The aim of this search is to find which of 14 films with (110) faces has an electron affinity of 5.05 eV, within 0.10 eV. The electron affinity is calculated with PBEsol in SIESTA 5.4.2 for one candidate at a time. Earlier calculations provide the band gap of each candidate, and the table below summarises them.

```
candidate,crystal structure,film,band gap (eV)
CdPdO2(110),Pmna,5.3 Å,0.6
Cs2PtBr6(110),Fm-3m,7.5 Å,1.5
BiVO4(110),I4_1/amd,5.2 Å,3.1
BaTe(110),rock salt,4.9 Å,2.9
LiZn2CuP2(110),–,"8 Å, Cu at the surface",0.8
MgO(110),–,"12 Å, Mg at the surface",2.2
InAs(110),zinc blende,4.3 Å,1.6
Lu2Si2O7(110),C2/m,15.9 Å,4.1
HgTe(110),zinc blende,11.6 Å,0.8
Cs2SnI4Br2(110),Imm2,13.2 Å,0.5
Sn(110),diamond,"6.9 Å, H-capped",0.9
ZnTe(110),zinc blende,10.7 Å,2.0
ZrSiSeO3(110),–,"9 Å, Se at the surface",1.2
MgZnO2(110),P4/mmm,6.3 Å,1.4
```

Earlier results for films with (110) faces indicate that a larger band gap mostly goes together with a smaller electron affinity. The choice of candidates was based on this.

Starting with BaTe(110), the calculated electron affinity is 1.22 eV. This is too low, so a crystal with a smaller band gap is tried next: CdPdO2(110), whose band gap is 0.6 eV. It gives 4.45 eV. Since the result lies below the target, the next candidate should have a smaller band gap. This is Cs2SnI4Br2(110), with 0.5 eV, and its calculation gives 4.99 eV. Since this lies within the tolerance, the crystal in question is the one sought, and the search stops after three runs.